**A target Young's modulus among crystals of space group R-3**

Which of 11 crystals of space group R-3 has a Young's modulus of 73.89 GPa, within 5.00 GPa? We calculate the Young's modulus for one candidate at a time with MACE-MPA-0 in MACE.

The following table summarises what earlier calculations tell us about the mean nearest-neighbour distance of each candidate.

| candidate | mean nearest-neighbour distance (Å) |
|---|---|
| Li2PtOsO6 | 1.943 |
| MgTiB2O6 | 1.523 |
| AlInO3 | 1.950 |
| MnFeBi2O6 | 2.061 |
| MgZrO3 | 2.063 |
| MgNi4S6 | 2.320 |
| MgHfB2O6 | 1.535 |
| La2FeBiO6 | 2.151 |
| Li2NbSbO6 | 2.005 |
| La4Zr2HfO12 | 2.156 |
| Ag2ReMoO6 | 2.032 |

For crystals of space group R-3, earlier results suggest that the Young's modulus is mostly lower where the mean nearest-neighbour distance is larger. We let this guide the search. We start with La4Zr2HfO12, which gives 175.76 GPa. Too high, so we move to a larger mean nearest-neighbour distance and try MgNi4S6 (2.320 Å). Its result is 75.63 GPa. This crystal meets the target of 73.89 GPa within the tolerance, which ends the search after two runs.